The aim was to find the biaxial strain in the (0001) plane that brings the minimum direct gap of Al3GaSb4 (R3m) to 0.329 eV, within 0.020 eV. I calculated it with PBE in VASP 6.6.1. My runs can be set up at -1.5, -0.75, 0, +0.75 and +1.5 % and nowhere else.

I started at +1.5 %, which gives 0.198 eV.
My first run used a setting at one end of the range, and its value came out too low. That leaves only the settings on one side, so I ran +0.75 % next. It gives 0.337 eV.
This is within the tolerance, so I ended the search here.